### The mean nearest-neighbour distance of Mg2AsI (P3m1) as a function of biaxial strain in the (10-10) plane

This section determines the biaxial strain in the (10-10) plane at which the mean nearest-neighbour distance of Mg2AsI (P3m1) reaches 2.6934 Å, within 0.0020 Å. The answer is obtained from PBE calculations in VASP. The available runs are restricted to the settings -2.25, -1.5, -0.75 and 0 %.

At −2.25 %, the first run yields 2.6819 Å. The last value was too low. Because stretching a crystal usually moves its atoms apart, the search continued at −1.5 %, where the value is 2.6944 Å. The result agrees with the target of 2.6934 Å within the tolerance, so no further run is needed. Interpolation between the runs places exactly 2.6934 Å at about −1.560 %.